Question: which of 10 crystals of space group Cm that contain phosphorus has a minimum optical phonon frequency of 37.5 cm⁻¹, within 3.0 cm⁻¹? The minimum optical phonon frequency is calculated with PET-OMat-S in UPET 0.3.1, one candidate at a time.

Each candidate's bulk modulus, taken from earlier calculations:

\begin{tabular}{lr}
\hline
candidate & bulk modulus (GPa) \\
\hline
GaB4P5 & 128.30 \\
InB5P6 & 121.72 \\
In8SbP7 & 53.34 \\
Al5BP6 & 90.35 \\
AlGa4InP6 & 72.38 \\
Y2Sc3InP6 & 85.23 \\
Al5GaSbP5 & 72.86 \\
Al2Ga3Sb3P2 & 55.90 \\
Al3Ga2As3P2 & 69.26 \\
AlB3As2P2 & 114.13 \\
\hline
\end{tabular}

The choice is guided by earlier results for crystals of space group Cm that contain phosphorus: a higher bulk modulus has mostly come with a higher minimum optical phonon frequency.

GaB4P5 comes first. Its minimum optical phonon frequency is 119.3 cm⁻¹. To come down, the next choice is In8SbP7, whose bulk modulus of 53.34 GPa is lower. It gives 32.4 cm⁻¹. A straight line through the last two results puts the target at a bulk modulus of about 57.74 GPa. Of those left, Al2Ga3Sb3P2 comes nearest (55.90 GPa) and gives 51.7 cm⁻¹. Search closed without a match. The results so far and the search rule place the wanted crystal at a bulk modulus between 53.34 GPa and 55.90 GPa, but none of the untried candidates falls in that range. The closest result was that of In8SbP7, at 32.4 cm⁻¹.